# Screening crystals of space group Cm that contain carbon for a target bulk modulus

The task is to find, among 13 crystals of space group Cm that contain carbon, a crystal with a bulk modulus of 169.04 GPa to within 8.00 GPa. Each candidate is calculated in turn with PET-OMAD-S in UPET 0.3.1.

The table below gives the formation energy of each candidate, taken from earlier calculations.

| candidate | formation energy (eV/atom) |
|---|---|
| Si2Ge2C | 0.28 |
| SiGe4SnC6 | 0.38 |
| Zr3Hf3SiC2N3 | −1.28 |
| NbSi3Ge2C2 | 0.05 |
| Zr2Hf2CN3 | −1.76 |
| Ta4Nb2AsPC4 | −0.22 |
| V2W2BC3 | −0.04 |
| Ta3W3C5 | −0.32 |
| Zr2Nb3C2N3 | −1.21 |
| Si2C | 0.18 |
| TaNb2W3C5 | −0.31 |
| HfSiC2 | −0.07 |
| Si8SnC3 | 0.14 |

The choice of candidates was guided by earlier results for crystals of space group Cm that contain carbon, in which a higher formation energy mostly came with a lower bulk modulus.

The first candidate is Zr2Nb3C2N3, whose bulk modulus comes out as 258.75 GPa. This is too high, so a crystal with a higher formation energy comes next: Ta3W3C5, whose formation energy is −0.32 eV/atom. It gives 326.40 GPa. Against the rule of thumb, the step to Ta3W3C5 moved the result away from the target. The formation energy is therefore not all that matters, and we carry on. Since the result lies above the target, we turn to a crystal with a higher formation energy, namely SiGe4SnC6 (0.38 eV/atom), which yields 172.42 GPa. The search thus ends with this crystal as the one that was sought.